## Adjusting the lattice parameter c of CdHgS2 (P3m1) by pressure

The aim is to find the pressure at which the lattice parameter c of CdHgS2 (P3m1) reaches 6.581 Å, within 0.009 Å. This is determined by calculations with PBEsol in VASP. Runs can be carried out at 0, 2, 4 and 6 GPa only.

The search begins at 0 GPa, where the result is 6.750 Å. The present value is too high. As pressure usually shortens the lattice parameters, the appropriate next setting is 4 GPa. The calculation at this setting gives 6.625 Å.

The straight line through the two latest results crosses the target at about 5.4 GPa. Accordingly, the next run is made at 6 GPa, the closest available setting. It gives 6.575 Å. As this lies within the tolerance, the search terminates here.